The question is which of 13 crystals that contain sulfur reaches a minimum direct gap of 2.448 eV, with a tolerance of 0.080 eV. Candidates are calculated individually with WC in SIESTA. Before the present calculations, each structure was relaxed with PBEsol. Each candidate's mean atomic mass is known beforehand and is given in the table below.

```
candidate    structure  mean atomic mass (u)
Sr3SiS            P3m1                  64.6
CdSbS2Br          C2/m                  75.6
RuS2              Pa-3                  55.1
CdPb5S6           C2/m                 111.7
AlAgTeS     I2_12_12_1                  73.6
Pb2TeS            C2/m                 143.5
ZnS             P6_3mc                  48.7
CsSO2F            Pnma                  43.2
AlCuTeS     I2_12_12_1                  62.5
AgAuS             Cmcm                 112.3
LiNbS3             R-3                  39.2
Cd2Sn2SeS3          Cm                  79.7
ZrHfS4          P2_1/m                  66.3
```

The candidates are crystals that contain sulfur. For such crystals that contain sulfur, earlier results link a higher mean atomic mass with a smaller minimum direct gap in most cases. The choice relies on this link.

1. The first candidate is CsSO2F, with a minimum direct gap of 4.684 eV.
2. Since the value is above the target, a crystal with a higher mean atomic mass is chosen next. This is CdPb5S6 (111.7 u), which gives 0.785 eV.
3. Joining the two most recent results by a straight line indicates a mean atomic mass of about 82.5 u. Among those left, Cd2Sn2SeS3 (79.7 u) lies nearest and gives 0.608 eV.
4. The result for Cd2Sn2SeS3 moved away from the target, against the rule of thumb, so mean atomic mass alone does not decide the outcome. The search continues. Since the value is below the target, a crystal with a lower mean atomic mass is chosen next. This is ZnS (48.7 u), which gives 2.401 eV.

With this result the target of 2.448 eV is met, and the search stops after four runs.